The aim was a mean nearest-neighbour distance of 2.178 Å for ZrTaNb2N4 (P-6m2), to within 0.002 Å, by adjusting the strain along [0001] under uniaxial stress. The calculations used PBEsol in Quantum ESPRESSO. The available settings are limited to -3, -1.5, 0, +1.5 and +3 %, so the answer has to be taken from among these.

At 0 %, the calculation gives 2.192 Å.
Because stretching a crystal usually moves its atoms apart, and the current value is too high, the appropriate next step is -3 %. The run there gives 2.178 Å.
This lies within the tolerance, so the search ends here.